The question here is which of the 11 crystals of three elements comes to a band gap of 2.5 eV, to within 0.2 eV. Calculations are done one candidate at a time, with PBE+D3(BJ) in CP2K. The crystal structures had been relaxed beforehand with PBEsol, not with the method used for these calculations. The candidates and their previously known mean atomic mass are listed here.

| candidate | mean atomic mass (u) |
|---|---|
| LiGaS2 (P2_1) | 35.2 |
| In7AsP6 (R3m) | 76.0 |
| Mg5Zn3O8 (R3m) | 27.9 |
| Li2PbO2 (P2_12_12_1) | 50.6 |
| AlBN2 (Cm) | 16.5 |
| LaGaO3 (cubic perovskite) | 51.3 |
| K4I3Cl (Pm-3m) | 71.6 |
| Zn2SeS (Pmc2_1) | 60.4 |
| SrAl2Ag (P4/mmm) | 62.4 |
| SiSn3O8 (Cmmm) | 42.7 |
| Ag4Cl3F (P4/mmm) | 69.6 |

Earlier results for crystals of three elements show that those with a higher mean atomic mass mostly have a smaller band gap, and this guided the choice of candidates. Starting with In7AsP6, the calculated band gap is 0.3 eV. To bring the value up, a candidate with a lower mean atomic mass is needed. Li2PbO2, whose mean atomic mass is 50.6 u, gives 1.9 eV. On a linear estimate the target corresponds to a mean atomic mass of about 41.1 u. Among those left, SiSn3O8 lies closest with 42.7 u. Its result is 1.2 eV. Against expectation, SiSn3O8 took the result away from the target. Clearly more than mean atomic mass is involved. The search proceeds with the remaining candidates. As the result falls short of the target, the next candidate has a lower mean atomic mass. Mg5Zn3O8 (27.9 u) yields 2.4 eV. This crystal meets the target within the tolerance, and the search finished after four runs.